### Tuning IrWO4 (Cmmm) to a target density by way of the biaxial strain in the (100) plane

This search looks for the biaxial strain in the (100) plane that brings the density of IrWO4 (Cmmm) to 10.96 g/cm³, within 0.02 g/cm³, using PET-OMAD-S in UPET 0.3.1. Calculations are available at -1, -0.5, 0, +0.5 and +1 % and at no other settings.

A first calculation at 0 % yields 11.11 g/cm³.

Current result too high, and stretching a crystal usually lowers its density, so the search moves to +1 %. Result: 10.95 g/cm³. Target reached within the tolerance after two runs, so no further runs are needed.